This entry finds the strain along [001] under uniaxial stress at which the mean nearest-neighbour distance of In2AsP (P-4m2) reaches 2.5900 Å, within 0.0007 Å. Calculations with PBEsol in VASP supply each value. Only the settings 0, +1.5, +3 and +4.5 % are available for this search.

The search begins at 0 %, which yields 2.5767 Å.

The value so far is too low. Since stretching a crystal usually moves its atoms apart, the search moves to +1.5 %, which gives 2.5808 Å.

A straight line through the two latest results meets the target near +4.9 %. The closest available setting is +4.5 %, which gives 2.5902 Å.

This lies within the tolerance, so the search stops here.